**Finding the biaxial strain in the (0001) plane at which Si6SnC (R3m) reaches a given mean nearest-neighbour distance**

Consider Si6SnC (R3m). Calculations with GFN1-xTB in tblite 0.8.0 are used to find the biaxial strain in the (0001) plane at which its mean nearest-neighbour distance equals 2.1981 Å, to within 0.0005 Å. Runs are available only at 0, +0.5, +1 and +1.5 %, and no intermediate settings may be used.

A first calculation at +0.5 % yields 2.2011 Å. So far the value is too high. Since stretching a crystal usually moves its atoms apart, the next setting should lie on the side that corrects this, and we therefore try 0 %, which gives 2.1978 Å. This is within the tolerance of the target, so the search ends here.